For GeSiC2 (P-4m2), we searched for the biaxial strain in the (001) plane that brings the mean nearest-neighbour distance to 1.907 Å, allowing a deviation of 0.001 Å, using SevenNet-0+D3(BJ) as implemented in SevenNet 0.13.0. Runs are available at -2.25, -1.5, -0.75 and 0 % and at no other settings.

The first run, at -0.75 %, gives 1.912 Å.

The value so far is too high. Since stretching a crystal usually moves its atoms apart, the next run moved to -1.5 %, which gave 1.907 Å.

The result falls within the tolerance, so this setting is the one we keep.